Search over biaxial strain in the (0001) plane for WMoN2 (P6_3/mmc). Goal: mean nearest-neighbour distance = 2.159 Å within 0.002 Å. Runs: PBEsol, Quantum ESPRESSO 7.5. Runs are available only at -1.5, 0, +1.5 and +3 %.

First run at 0 % gives 2.148 Å. The result is too low, and stretching a crystal usually moves its atoms apart. That points to +1.5 %, which was run next and gives 2.160 Å.

This is within the tolerance around the target of 2.159 Å, so the search ends here after two runs. Interpolation between the bracketing runs gives about +1.37 % for 2.159 Å.